Out of 9 crystals that contain gallium, I want one whose effective hole mass comes to 0.396 mₑ within 0.008 mₑ. The calculations use r2SCAN+D3(BJ) in GPAW, and I do them for one candidate at a time. Earlier calculations give the band gap for each candidate, as follows.

| candidate | structure | band gap (eV) |
|---|---|---|
| Ga7InSe7S | P3m1 | 1.36 |
| Al2GaSbAs2 | I-4m2 | 1.41 |
| GaInS2 | P6_3mc | 1.49 |
| Ga2SeS | P6_3mc | 1.67 |
| Ga2InTeSe2 | Cm | 0.90 |
| Ga6Se5S | Cm | 1.56 |
| Ga2BAs2P | Imm2 | 0.60 |
| GaIn3Se2S2 | Pm | 1.05 |
| Ga2TeSe | Pm | 0.89 |

Among crystals that contain gallium, a larger band gap has mostly gone with a larger effective hole mass in earlier results, so I chose the next candidate on that basis.

The first candidate is Ga2BAs2P, with an effective hole mass of 0.194 mₑ.

That is too low, so the next candidate should have a larger band gap. I chose Ga6Se5S, whose band gap is 1.56 eV. It gives 0.341 mₑ.

The value lies below the target, which points to a larger band gap. The next candidate is Ga2SeS, with 1.67 eV, and it yields 0.398 mₑ.

That is within tolerance of the target, so this is the crystal the search was for.